I am looking for the biaxial strain in the (0001) plane at which the density of BeTe (wurtzite) comes to 5.503 g/cm³ (within 0.010 g/cm³), using GFN1-xTB in tblite 0.8.0. Runs are possible only at -2.25, -1.5, -0.75 and 0 %, so the answer has to come from these settings.

My first calculation was at 0 %. The result is 5.296 g/cm³. The value so far was too low. Since stretching a crystal usually lowers its density, I moved to -1.5 %, on the side this points to, and obtained 5.429 g/cm³. Drawing a straight line through the last two results, I estimate the target at roughly -2.33 %. I ran the closest available setting, -2.25 %, and got 5.497 g/cm³. With that, the target of 5.503 g/cm³ is met within the tolerance, after three runs in total.